Which of 9 crystals that contain zinc has a bulk modulus of 44.47 GPa, within 2.00 GPa? To answer this, I calculated the bulk modulus of one candidate after another with Stillinger-Weber in LAMMPS 22 Jul 2025.

Earlier calculations provide the mean nearest-neighbour distance for each candidate, as listed in the following table.

\begin{tabular}{lr}
\hline
candidate & mean nearest-neighbour distance (Å) \\
\hline
ZnS (zinc blende) & 2.341 \\
Zn3Hg2Se2S3 (R3m) & 2.416 \\
Zn2Hg2SeS3 (Pmm2) & 2.423 \\
ZnCd3Te4 (Pm) & 2.725 \\
ZnCd3Se4 (P2\_1) & 2.538 \\
Zn5Te2SeS2 (C222\_1) & 2.466 \\
ZnCdHg2Te4 (Cm) & 2.729 \\
Zn2HgS3 (P3m1) & 2.375 \\
Zn3Hg2S5 (R3m) & 2.385 \\
\hline
\end{tabular}

Earlier results for crystals that contain zinc show that those with a larger mean nearest-neighbour distance mostly have a lower bulk modulus. I used this to guide the choice of the next candidate.

The bulk modulus of ZnCd3Se4, the first candidate, is 57.15 GPa.

The value is above the target. Moving to a larger mean nearest-neighbour distance, I calculated ZnCd3Te4, whose mean nearest-neighbour distance is 2.725 Å, and found 45.33 GPa.

That is within the tolerance of the target, and I stopped the search at this crystal.